## Matching a target effective electron mass within a set of crystals that contain phosphorus

Suppose we need a crystal with an effective electron mass of 0.36 mₑ, within 0.01 mₑ, and we have 11 crystals that contain phosphorus to choose from. The effective electron mass is calculated with PBEsol in VASP 6.6.1, one candidate at a time.

Before we start, it helps to look at what earlier calculations tell us. The following table gives the band gap for each candidate.

```
candidate	structure	band gap (eV)
Mg2PI	R-3m	0.822
Al2Ga3P5	R3m	1.374
In5AsP4	Cm	0.341
Al2InP2N	Imm2	0.837
Al2Ga2SbAsP2	Cm	0.505
K4CdAsP	R3m	0.739
AlBP2	R3m	0.350
BaCaMg4P4	P2/m	1.137
AlIn4P5	I-4m2	0.958
Al2GaInSb2AsP	Cm	0.549
CsSbP2O8	P-3	3.172
```

We can let earlier results guide the search. Among crystals that contain phosphorus, those with a larger band gap have mostly also shown a larger effective electron mass. For Al2GaInSb2AsP, the first candidate, the result is 0.08 mₑ. To bring the value up toward the target, we pick a crystal with a larger band gap, namely Al2Ga3P5 with 1.374 eV. It yields 0.36 mₑ. With this result we have found the crystal we were after, and no further calculations are needed. In total, the search for 0.36 mₑ took two runs.